The task: find the biaxial strain in the (0001) plane at which MoN (NiAs type) has a volume per atom of 10.18 Å³, to within 0.02 Å³. We compute with PBE in the unnamed code. The set of possible settings consists of 0, +0.75, +1.5 and +2.25 % and nothing in between.

At 0 %, the first calculation yields 10.06 Å³. We know that stretching a crystal usually gives it more volume. With the current value too low, this points to +1.5 %, which yields 10.27 Å³.

The last two runs, joined by a straight line, reach the target near +0.86 %. The run at +0.75 %, the nearest setting, returns 10.17 Å³. We accept this result, since it falls within the tolerance around the target 10.18 Å³. The search ends after three runs.